The target was a band gap of 1.17 eV, within 0.01 eV, for Zn2TeSe (P3m1), to be reached by choosing the shear strain between [11-20] and [1-100]. The calculations were done with HSE06@PBE in GPAW. The crystal structures had been relaxed with PBE before these calculations. Only 0, +1.5, +3 and +4.5 % were available as settings for the runs.

The starting point was 0 %, where the value came out as 1.22 eV. Starting from an extreme setting gave a value that was too high. With every remaining setting on one side, +1.5 % was tried next, and the result was 1.17 eV. The result matched the target of 1.17 eV within the tolerance, and no further runs were made.